Screening crystals that contain germanium by lattice thermal conductivity at 300 K

The question is which of 11 crystals that contain germanium has a lattice thermal conductivity at 300 K of 18 W/(m K), within 3 W/(m K). The lattice thermal conductivity at 300 K is calculated with r2SCAN in the unnamed plane-wave code, one candidate at a time. The table below lists the transverse speed of sound of each candidate. These values come from earlier calculations.

```
candidate	structure	transverse speed of sound (km/s)
Cu2GeTe3	Imm2	2.05
Zn2SiGeAs4	I-4	3.03
Si7Ge	P-43m	4.96
SiGe	zinc blende	4.04
SiGe	R-3m	4.00
GeTe	R3m	2.00
Si7Ge5	P3m1	4.18
GeSn3O8	C2/m	3.97
Si5Ge3	P-43m	4.29
ZnGeAs2	I-42d	2.88
CdGeAs2	I-42d	2.37
```

The choice of candidate relies on earlier results for crystals that contain germanium. In those results, the lattice thermal conductivity at 300 K is mostly higher where the transverse speed of sound is higher.

1. The first crystal tried is SiGe (R-3m), with a lattice thermal conductivity at 300 K of 65 W/(m K).
2. The last result is too high. A lower transverse speed of sound should help, so ZnGeAs2 (2.88 km/s) is calculated. It gives 20 W/(m K).

The search is complete after two runs. This crystal meets the target.